**Picking out a crystal with the right effective hole mass from crystals of space group P3m1 that contain nitrogen**

Which of these 10 crystals of space group P3m1 that contain nitrogen has an effective hole mass of 0.325 mₑ, to within 0.030 mₑ? To find out, we calculate the effective hole mass for one candidate at a time, using PBEsol in VASP 6.6.1. The table below lists the minimum direct gap of each candidate, known from earlier calculations.

```
candidate   minimum direct gap (eV)
LaAlInN3                        0.6
La2AsN                          1.2
Y2AsN                           1.3
ScAl2In3N6                      0.8
Al2GaB3N6                       3.6
Al7BN8                          4.0
ScAl3N4                         3.0
YGaIn2N4                        0.4
Sc3In4BN8                       0.5
Sc2AsN                          1.0
```

Earlier calculations on crystals of space group P3m1 that contain nitrogen show a trend that guides our choice: crystals of this kind with a larger minimum direct gap mostly have a larger effective hole mass. The first candidate is Sc3In4BN8. Its effective hole mass comes out as 0.490 mₑ. The result is above the target. Moving to a smaller minimum direct gap leads to YGaIn2N4, whose minimum direct gap is 0.4 eV. The calculation gives 0.337 mₑ. This lies close enough to 0.325 mₑ, so the search ends with this crystal after two runs.